Our goal was a density of 6.810 g/cm³, within 0.005 g/cm³, for BaZr2PbO6 (Pmm2). The question was which strain along [001] under uniaxial stress gave this, and we found out by calculation with PBE in CP2K. We could only run calculations at -1.6, -0.8, 0, +0.8 and +1.6 %, so we limited the search to these settings.

As a starting point we chose 0 %. The result was 6.785 g/cm³. We were too low at this stage. Since stretching a crystal usually lowers its density, we moved to -0.8 %, on the side that should correct this. That run gave 6.812 g/cm³.

That was close enough, and the search ended here. For reference, interpolation between the runs suggested that exactly 6.810 g/cm³ lay at about -0.741 %.